Worked solution: a target formation energy among crystals of space group C2/m

I search 10 crystals of space group C2/m for a formation energy of -2.884 eV/atom, allowing 0.080 eV/atom. One candidate at a time, I compute the formation energy with PBE in VASP. The mean atomic mass of each candidate is already known and listed below.

<table>
<tr><th>candidate</th><th>mean atomic mass (u)</th></tr>
<tr><td>Nb4VN5</td><td>49.26</td></tr>
<tr><td>Dy2FeSi2</td><td>87.40</td></tr>
<tr><td>MgBiSbSe4</td><td>95.85</td></tr>
<tr><td>AgPTe3</td><td>104.33</td></tr>
<tr><td>Na2LaLuS4</td><td>61.01</td></tr>
<tr><td>CoNi3Pt2</td><td>104.20</td></tr>
<tr><td>RhRu</td><td>101.99</td></tr>
<tr><td>ZnNi2Pt3</td><td>128.00</td></tr>
<tr><td>V2CuO6</td><td>29.05</td></tr>
<tr><td>NbAlO4</td><td>30.65</td></tr>
</table>

I choose using a trend from earlier results for crystals of space group C2/m: where the mean atomic mass is higher, the formation energy is mostly higher as well.

1. For CoNi3Pt2, my first candidate, I obtain -0.050 eV/atom.
2. The value is too high, so the next candidate is NbAlO4, with a lower mean atomic mass of 30.65 u. It yields -2.874 eV/atom.

That is within tolerance: -2.874 eV/atom for NbAlO4. I made two runs to get here.